For TlAuSe2 (I-4m2), the biaxial strain in the (001) plane is varied until the density comes to 9.024 g/cm³ within 0.007 g/cm³, with each run calculated by r2SCAN in VASP. At present, the calculations can be carried out at -1, -0.5, 0, +0.5 and +1 % only.

The first run, at 0 %, gives 8.965 g/cm³.
At present the value is too low. Physics tells us that stretching a crystal usually lowers its density, so -0.5 % comes next. Its result is 9.001 g/cm³.
Next, -1 % is chosen as the setting nearest to -0.82 %, where a straight line through the last two runs meets the target. It gives 9.036 g/cm³.
At this point the search stops with no setting inside the tolerance. For the neighbours -1 % and -0.5 % the results enclose 9.024 g/cm³, and the nearer one is -1 %, with 9.036 g/cm³. Drawing a straight line between the two results gives about -0.83 % for the target.